The goal is to find the share of Nb replaced by Hf at which the lattice parameter c for Nb3B2 (P4/mbm) comes to 3.45 Å, within 0.01 Å. I ran r2SCAN calculations in the unnamed code at several settings. We can only run at 0, 16.7, 50, 83.3 and 100 %, which means the closest match among those is the best we can report.

I started at 0 % and got 3.29 Å.

Since the first run used an extreme setting and its value was too low, the search can only move one way from there. The next run, with 16.7 %, gave 3.31 Å.

The value moved towards the target without reaching it, so 83.3 %, further along, is next. It comes out at 3.45 Å.

The search ends at 83.3 %, with 3.45 Å against 3.45 Å, after three runs in total.